Tuning the mean nearest-neighbour distance of ScAlO3 (R3c) by biaxial strain in the (0001) plane

For ScAlO3 (R3c), we need the biaxial strain in the (0001) plane at which its mean nearest-neighbour distance comes to 1.9112 Å within 0.0030 Å. We find it with PBEsol runs in VASP 6.6.1. We can run at -1.5, 0, +1.5 and +3 % only.

We start at -1.5 % and obtain 1.8973 Å. It is known that stretching a crystal usually moves its atoms apart. As the current value is too low, the search moves to +1.5 % and obtains 1.9298 Å. Linearly, the last two runs point to about -0.2 %. Running at 0 %, the nearest available, yields 1.9130 Å. The target of 1.9112 Å is thus met within the tolerance after three runs.